The question was which of 13 crystals of space group R-3 has a Debye temperature of 372 K, within 20 K. I calculated the Debye temperature one candidate at a time with PBEsol in the unnamed plane-wave code. For each candidate, the mean nearest-neighbour distance is known from previous calculations:

| candidate | mean nearest-neighbour distance (Å) |
|---|---|
| GaInS3 | 2.4383 |
| Li2TaNbO6 | 1.9822 |
| CaLa2MnO6 | 2.0263 |
| AlGa8Ni6 | 2.4133 |
| Y2ZnNiO6 | 1.9525 |
| MnCoF6 | 1.8454 |
| Al3InO6 | 1.8947 |
| V6Mo | 2.5313 |
| ScGaO3 | 1.9676 |
| La2HfPbO6 | 2.1809 |
| TaNbAg2O6 | 2.0640 |
| Al2O3 | 1.8532 |
| La2TiPbO6 | 2.0987 |

Earlier results for crystals of space group R-3 show that those with a larger mean nearest-neighbour distance mostly have a lower Debye temperature, so I used that to guide the choice. The first candidate was MnCoF6, and its Debye temperature came out as 422 K. The value was above the target. Going to a larger mean nearest-neighbour distance meant Al3InO6, at 1.8947 Å, which gave 722 K. The result for Al3InO6 moved away from the target, against the rule of thumb, so the mean nearest-neighbour distance is clearly not all that counts. Since the result was too high, I moved to a crystal with a larger mean nearest-neighbour distance, AlGa8Ni6 (2.4133 Å), and got 441 K. With the result too high, V6Mo came next because of its larger mean nearest-neighbour distance (2.5313 Å). It gave 382 K. That puts it within the tolerance, so I stopped the search with this crystal.